# Biaxial strain in the (0001) plane required for a given density of AlIn4As2P3 (R3m)

The aim is to find the biaxial strain in the (0001) plane at which AlIn4As2P3 (R3m) has a density of 4.713 g/cm³, within 0.007 g/cm³. The density is calculated with MACE-MPA-0 in MACE. Runs are possible only at the following settings: -2.4, -1.6, -0.8 and 0 %.

The first run, at 0 %, gives 4.567 g/cm³. So far the result is too low. It is known that stretching a crystal usually lowers its density. The next setting is therefore -1.6 %, and it yields 4.666 g/cm³. A straight line through the last two runs reaches the target at about -2.36 %. The nearest available setting is -2.4 %, which gives 4.717 g/cm³. With this result inside the tolerance of the target, the search is complete.